# Crystals that contain lead: selecting by volume per atom

The task is to find, among 8 crystals that contain lead, one with a volume per atom of 40.73 Å³, within 1.00 Å³. Candidates are calculated one by one with PET-OMat-S in UPET.

For each candidate the mean atomic mass is available in advance:

```
candidate   structure  mean atomic mass (u)
Ge11Pb5          P3m1                114.68
CdPbTeSe         Pmm2                131.55
Si7Ge4PbC4       P3m1                 46.40
MgGePb2N4        Ama2                 70.92
HfTiPb2O6        I4/m                 73.68
VGaPb2O6       P4/mmm                 63.11
Pb2TeSe          P3m1                155.24
CaZr2PbO6      P4/mmm                 52.57
```

Among crystals that contain lead, earlier results link the two properties. When the mean atomic mass is higher, the volume per atom is mostly larger. The choice follows this. CdPbTeSe is calculated first. It gives 38.46 Å³. The last result is too low. So a crystal with a higher mean atomic mass is next: Pb2TeSe, with 155.24 u. It gives 40.92 Å³. That is close enough to 40.73 Å³. This crystal is the answer.